**Finding a crystal of chosen basal-plane product of resistivity and mean free path among crystals of space group R-3m that contain molybdenum**

One candidate at a time, the basal-plane product of resistivity and mean free path of 11 crystals of space group R-3m that contain molybdenum is calculated with r2SCAN in the unnamed plane-wave code until one comes to 7.751 ×10⁻¹⁶ Ω m² within 0.200 ×10⁻¹⁶ Ω m².

The table sets out the volume per atom of every candidate, as known from earlier calculations.

\begin{tabular}{lr}
\hline
candidate & volume per atom (Å³) \\
\hline
Zr3Mo2 & 19.69 \\
W4Mo & 15.85 \\
W3Mo2 & 15.80 \\
MoB2 & 9.12 \\
VMoC2 & 9.64 \\
V3Mo2 & 14.12 \\
ZrMoSi2 & 17.37 \\
Ta3Mo2 & 16.93 \\
RuMo & 14.58 \\
Ti3Mo2 & 16.20 \\
Ti2Mo3 & 15.72 \\
\hline
\end{tabular}

The choice is guided by earlier results for crystals of space group R-3m that contain molybdenum: where the volume per atom is larger, the basal-plane product of resistivity and mean free path is mostly larger too.

1. A first calculation, for Ta3Mo2, gives 8.905 ×10⁻¹⁶ Ω m².
2. Too high, so the search moves to a smaller volume per atom and takes Ti2Mo3, with 15.72 Å³. The result is 11.085 ×10⁻¹⁶ Ω m².
3. Ti2Mo3 runs against the expected trend and moves away from the target. Other factors besides the volume per atom play a part. The search continues. As the value is above the target, VMoC2 is chosen next for its smaller volume per atom of 9.64 Å³. It yields 6.101 ×10⁻¹⁶ Ω m².
4. The result falls short, so a larger volume per atom is tried: V3Mo2, at 14.12 Å³, gives 7.829 ×10⁻¹⁶ Ω m².

That matches the target of 7.751 ×10⁻¹⁶ Ω m² within the tolerance, so this is the crystal looked for, found after four runs.